**The maximum gap near the Fermi level of arsenic-doped crystals that contain sulfur and the search for a target value**

Which of 10 arsenic-doped crystals that contain sulfur has a maximum gap near the Fermi level of 0.63 eV, within 0.02 eV? The maximum gap near the Fermi level is calculated with PBE+D3(BJ) in the unnamed plane-wave code, one candidate at a time. From earlier calculations, the candidates have the following changes in volume per atom.

```
candidate    crystal structure                                                                 defect  change in volume (%)
WMo3Se3S5                   Pm                                             As-doped, cell of 24 atoms                -1.238
MoSeS                      R3m     As-doped, −3% biaxial strain in the (0001) plane, cell of 36 atoms                -1.506
WSeS                      C2/m                                             As-doped, cell of 24 atoms                -0.134
Al2SeS                   P-6m2                                             As-doped, cell of 72 atoms                 0.009
Hf2Sn2Se3S5                 Cm                                             As-doped, cell of 24 atoms                -1.563
InSbTe2S                   R3m                                             As-doped, cell of 35 atoms                -1.416
Bi2Sb2Te5S                  Pm                                             As-doped, cell of 40 atoms                -0.851
Mo4TeSe4S3                  Pm                                             As-doped, cell of 24 atoms                -1.161
MoS2                  P6_3/mmc  As-doped, +0.75% biaxial strain in the (0001) plane, cell of 24 atoms                -1.275
W4SeS7                    P3m1                                             As-doped, cell of 48 atoms                -0.305
```

Guide: for arsenic-doped crystals that contain sulfur, earlier results show a larger maximum gap near the Fermi level mostly where the change in volume per atom is larger.

The first candidate is As-doped Mo4TeSe4S3, with a maximum gap near the Fermi level of 0.21 eV.

Too low. Next is As-doped Al2SeS, whose change in volume per atom is larger (0.009 %). Result: 0.88 eV.

A linear estimate places the target near a change in volume per atom of -0.428 %. Of the remaining candidates, As-doped W4SeS7 (-0.305 %) is closest and yields 0.69 eV.

To come down, the search turns to a smaller change in volume per atom: As-doped Bi2Sb2Te5S (change in volume per atom -0.851 %) yields 0.28 eV.

No remaining candidate lies in the required change in volume per atom window of -0.851 % to -0.305 %, which follows from the results and the rule that guided the search. The search therefore stops here, after four runs. Closest was As-doped W4SeS7, at 0.69 eV.